# Selection of crystals of four elements by Fermi velocity

The search seeks, among 12 crystals of four elements, one with a Fermi velocity of 3.08 ×10⁵ m/s to within 0.08 ×10⁵ m/s, calculating each candidate in turn with PBE in GPAW 26.7.0. The calculations use structures relaxed earlier with LDA.

The candidates, with their known mean atomic mass:

| candidate | mean atomic mass (u) |
|---|---|
| HfMoAsC (P3m1) | 90 |
| AlCoTeSe (P3m1) | 73 |
| ScCoTeSe (P3m1) | 78 |
| ZrMoCN (P3m1) | 53 |
| HfMoPC (P3m1) | 79 |
| VAlFeCo (F-43m) | 48 |
| InCoTeSe (P3m1) | 95 |
| HfMoCO (P3m1) | 76 |
| FeCoRuSi (F-43m) | 61 |
| LuCoTeSe (P3m1) | 110 |
| InCoCuAu (F-43m) | 109 |
| YCoTeSe (P3m1) | 89 |

For crystals of four elements, earlier results indicate that the Fermi velocity mostly rises with the mean atomic mass: a higher mean atomic mass usually means a higher Fermi velocity. This informs the selection.

The first candidate, LuCoTeSe, gives a Fermi velocity of 3.35 ×10⁵ m/s. The value is too high. InCoCuAu is calculated next, because its mean atomic mass of 109 u is lower. The result is 4.49 ×10⁵ m/s. Against the rule of thumb, InCoCuAu lies further from the target, a sign that mean atomic mass is not all that counts. To lower the result, HfMoCO, with a lower mean atomic mass of 76 u, is calculated next: 2.40 ×10⁵ m/s. From the last two results, a linear estimate gives a mean atomic mass of about 87 u. The closest candidate left is YCoTeSe (89 u), which gives 3.13 ×10⁵ m/s. This crystal is therefore the one sought, and the search ends.